The question here concerns GeSn (Imm2): what strain along [010] under uniaxial stress brings its mean nearest-neighbour distance to 2.629 Å, give or take 0.001 Å? Calculations with r2SCAN, carried out in VASP, provide the answer. The settings available for the runs are limited to 0, +1.2, +2.4 and +3.6 %.

Starting at 0 %, we obtain 2.616 Å. The result up to this point is too low. It is known that stretching a crystal usually moves its atoms apart, so the setting has to be shifted accordingly, and with +1.2 % the calculation gives 2.621 Å. A straight line through the last two runs reaches the target at about +3.1 %. The nearest available setting is +3.6 %, and there the result is 2.629 Å. This meets the target of 2.629 Å within the tolerance, and so the search is finished.